# Locating the biaxial strain in the (0001) plane at which CdS (wurtzite) attains a given volume per atom

This section reports on a search for the biaxial strain in the (0001) plane at which CdS (wurtzite) attains a volume per atom of 26.099 Å³, with a tolerance of 0.040 Å³. All runs use PBE in VASP 6.6.1. Calculations can be carried out only at the following settings: 0, +1, +2 and +3 %.

The initial run was made at +2 % and produced 26.690 Å³. Because stretching a crystal usually gives it more volume, a value that is too high indicates which side of the range to pursue. The run at +1 % was chosen on that basis and yields 26.403 Å³. On a straight-line estimate through the last two results, the target lies at about −0.1 %. The next run was therefore made at 0 %, the nearest possible setting, and gave 26.110 Å³. The result is within the tolerance, so no further runs are required.